## Determination of the number of layers at which MoSe2 (P6_3/mmc) attains a prescribed minimum direct gap

This problem asks for the number of layers that brings the minimum direct gap of MoSe2 (P6_3/mmc) to 2.139 eV, within 0.005 eV. Each run is an HSEsol calculation in VASP. The structures entering these calculations were taken from an earlier relaxation with PBE+D3(BJ). Calculations can be carried out only at the following settings: 1, 2, 3 and 4 layers.

The first run, at 2 layers, gives 2.085 eV.

The value is too low, but the direction in which to move is not yet known. A second run is therefore made at 1 layer, giving 2.139 eV.

This result is acceptable within the tolerance, which ends the search.